Calculations with revPBE+D3(BJ) in CP2K 2026.2 are used to find the strain along [001] under uniaxial stress at which the band gap of SnH5CI3N2 (Amm2) comes to 0.89 eV, within 0.01 eV. All calculations were performed on structures previously relaxed with r2SCAN. The choice of setting is confined to -2.4, -1.2, 0, +1.2 and +2.4 %, as runs cannot be performed anywhere else.

A first run was made at -1.2 %, giving 0.71 eV. This value is too low, and from a single run the direction of the correction cannot be told, so a second run was made at +1.2 %. It gave 0.83 eV.

Drawing a straight line through the last two results gives about +2.4 % for the target. At +2.4 %, the nearest setting available, 0.89 eV was found. The value is accepted, since it falls within the tolerance of the target. The search ends after three runs.